At what strain along [001] under uniaxial stress does the Fermi velocity of VNiCu (Imm2) reach 3.71 ×10⁵ m/s, within 0.02 ×10⁵ m/s? Calculations with r2SCAN in the unnamed plane-wave code answer this. Structures were relaxed beforehand with PBEsol. Calculations can be run at -3, -1.5, 0, +1.5 and +3 % and at no other settings.

The first run, at -3 %, gives 4.06 ×10⁵ m/s. The search began at the end of the range. That first value was too high. So the remaining settings all lie on one side. Next comes -1.5 %, which gives 3.98 ×10⁵ m/s.

The next setting comes from a straight line through the last two runs, which gives about +3.6 %. The nearest available choice is +3 %. The run there gives 3.71 ×10⁵ m/s. The search ends here, after three runs. The result is within the tolerance.

All runs described above are listed below in the order they were made.

```
strain (%)  mean Fermi velocity (×10⁵ m/s)
-3                                    4.06
-1.5                                  3.98
3                                     3.71
```